The aim was to find which of 12 crystals of four elements had a bulk modulus of 54.82 GPa, within 3.00 GPa. The bulk modulus was calculated for one candidate at a time with PET-MAD-S 1.6+D3(BJ) in UPET. Earlier calculations had already given the volume per atom of every candidate. These values are listed below.

| candidate | volume per atom (Å³) |
|---|---|
| Ba2Hf2N3F3 (P-4m2) | 15.3 |
| Al5SbAs3P (Imm2) | 23.3 |
| Al4GaInAs6 (P3m1) | 23.4 |
| Al6SbAsP4 (Cm) | 21.9 |
| Ga12Te9SeS2 (P31m) | 28.2 |
| Bi2Sb2Se3S3 (Pm) | 26.4 |
| Sc2In2As3F3 (C2) | 21.6 |
| MgZnHgS3 (P3m1) | 22.3 |
| BaZnAsF (P4/nmm) | 21.1 |
| AlGaAg2Se4 (I-4) | 24.3 |
| CdHgPCl (R3m) | 27.3 |
| Sc2In2N3F3 (C2) | 13.5 |

Among crystals of four elements, earlier results had shown that the bulk modulus was mostly lower where the volume per atom was larger. The candidates were picked with this in mind.

The search began with Sc2In2As3F3, which gave 46.65 GPa.

The value was below the target. A smaller volume per atom was needed, and BaZnAsF, at 21.1 Å³, gave 53.41 GPa.

This was the crystal that was sought, and the search stopped after two runs.